The aim is to find the biaxial strain in the (111) plane at which CoSi (P2_13) has a volume per atom of 10.845 Å³ within 0.020 Å³, using PET-OMat-S+D3(BJ) calculations in UPET. Runs are available only at 0, +0.8, +1.6 and +2.4 %.

Run 1 at 0 %: 10.495 Å³. Because stretching a crystal usually gives it more volume, a value that is too low calls for a move toward +1.6 %. That run gives 10.717 Å³.

The last two results, joined by a straight line, point to about +2.52 %. We run the nearest available setting, +2.4 %, and obtain 10.831 Å³. This is within the tolerance, and the search ends.